Suppose we want the mean nearest-neighbour distance of Li4NCl (R-3m) to be 2.0614 Å, give or take 0.0010 Å. What biaxial strain in the (0001) plane is needed? Calculations with PBEsol, using VASP 6.6.1, will tell us. Only the following settings are available for the runs: -3, -2, -1 and 0 %.

Starting at -2 %, we obtain 2.0539 Å. So far the value is too low. Since stretching a crystal usually moves its atoms apart, the next setting to try is 0 %, which gives 2.0680 Å. Fitting a straight line to the last two runs puts the target at about -0.9 %. Running at the nearest available setting, -1 %, we obtain 2.0609 Å. The result is close enough to the target value of 2.0614 Å, so no further runs are needed.